The biaxial strain in its plane is varied until the minimum direct gap of MoTeS (single layer), calculated with PBEsol in FLEUR MaX-R8.1, lies within 0.02 eV of 1.60 eV. The choice is limited to -1.5, 0, +1.5 and +3 %, since runs are possible only there.

The first result, at +1.5 %, is 1.40 eV. This is too low, and one run does not show which way to go, so a second run follows at 0 %. It gives 1.55 eV. Continuing in the same direction, a run at −1.5 % gives 1.60 eV. That lies close enough to the target of 1.60 eV, and the search stops here.

The following table gives every run in the sequence in which it was carried out.

```json
[
  {"strain (%)": 1.5, "minimum direct gap (eV)": 1.40},
  {"strain (%)": 0, "minimum direct gap (eV)": 1.55},
  {"strain (%)": -1.5, "minimum direct gap (eV)": 1.60}
]
```